The task was to find the biaxial strain in the (001) plane at which the mean nearest-neighbour distance of Na2IrO3 (C2/m) reached 2.1261 Å, within 0.0010 Å. This was determined with SevenNet-0 calculations in SevenNet 0.13.0. Only the settings -4.5, -3, -1.5 and 0 % were available for runs.

The first run, at −1.5 %, gave 2.1380 Å.

It was known that stretching a crystal usually moves its atoms apart. As the current value was too high, the search moved to −4.5 %, which gave 2.1258 Å. The tolerance was met, and the search ended here.